## Step by step: reaching a chosen mean nearest-neighbour distance in In2Ru (P4/mmm) by changing the share of In replaced by Pb

Using r2SCAN in the unnamed code, we calculate the mean nearest-neighbour distance of In2Ru (P4/mmm) at several settings of the share of In replaced by Pb, looking for the one that gives 2.739 Å within 0.006 Å. Runs are available at 0, 25, 50, 75 and 100 % and at no other settings.

The first run, at 75 %, gives 2.827 Å. Since the value is too high and one run gives no direction, we probe at 50 %. This gives 2.801 Å. That was a step the right way but too small. Going on to 25 % gives 2.762 Å. Drawing a straight line through the last two results, we expect the target near 10 %. We run at 0 %, the closest setting we can use, and get 2.739 Å. We are now close enough to the target of 2.739 Å, and the search is complete after four runs.